We search 13 crystals that contain selenium for one with a band gap of 0.523 eV to within 0.070 eV, running PBE calculations in GPAW one candidate at a time.

Earlier work has given us the formation energy for all candidates, shown in the following table.

| candidate | formation energy (eV/atom) |
|---|---|
| MgZnSe2 (P6_3mc) | -0.97 |
| KZr2BiSe6 (P4/mmm) | -0.83 |
| Cd3TeSe2 (Immm) | -0.40 |
| Ga2SeS (Pmn2_1) | -0.55 |
| Mg2Zn2Te2SeS (P4mm) | -0.64 |
| Mg6Se5S (P3m1) | -1.29 |
| TaBiSe4 (Cm) | -0.43 |
| MgCdSn3Se5 (Cm) | -0.57 |
| GaTlTeSe (Amm2) | -0.46 |
| AlCuSe2 (I-42d) | -0.63 |
| K6ZnSe4 (P6_3mc) | -1.09 |
| GePbSeS (Pmm2) | -0.35 |
| ZnPb2Te2Se (I4mm) | -0.32 |

Earlier results for crystals that contain selenium show that those with a higher formation energy mostly have a smaller band gap. We use this to guide the choice.

The first candidate is ZnPb2Te2Se, with a band gap of 0.000 eV.

With the result below the target, the next choice is GaTlTeSe, which has a lower formation energy of -0.46 eV/atom. Its result is 0.492 eV.

This crystal is the one we were looking for, and the search stops here.